# Screening crystals that contain tungsten for a specified Young's modulus

This section searches 14 crystals that contain tungsten for a Young's modulus of 321 GPa, with a tolerance of 9 GPa. We compute the Young's modulus of one candidate after another with PET-MAD-S 1.6 in UPET 0.3.1.

Earlier calculations give the formation energy of each candidate, as the following table lists.

```
candidate   structure  formation energy (eV/atom)
V2W2Si5Ge3         Pm                     -0.1904
Zr2W3N5         P-6m2                     -0.8466
WMo2Si6          C222                     -0.3637
Nb2WGe6          C222                     -0.1651
TaW2SiGe5          Cm                     -0.0003
W2Mo3N5         P-6m2                     -0.3474
Nb3WC4          Pm-3m                     -0.4529
Al4CuW         I4/mmm                     -0.1130
Al10WMo          P312                     -0.2176
TiWSi4           F222                     -0.3875
Hf2WCN2          P3m1                     -1.0088
TaNb2AlW4      P4/mmm                      0.0002
WMoB4           P-6m2                     -0.4085
Ta2NbW2C5        R-3m                     -0.3407
```

The choice of the next candidate follows a trend seen in earlier results for crystals that contain tungsten: a higher formation energy mostly comes with a lower Young's modulus. We take W2Mo3N5 first and obtain a Young's modulus of 293 GPa. We are below the target and move to Nb3WC4, whose formation energy of -0.4529 eV/atom is lower. This gives 356 GPa. The last two results, joined by a straight line, point to a formation energy of about -0.3943 eV/atom. Of the candidates left, TiWSi4 (-0.3875 eV/atom) comes closest, and its calculation returns 323 GPa. The crystal therefore satisfies the condition, and the search stops here.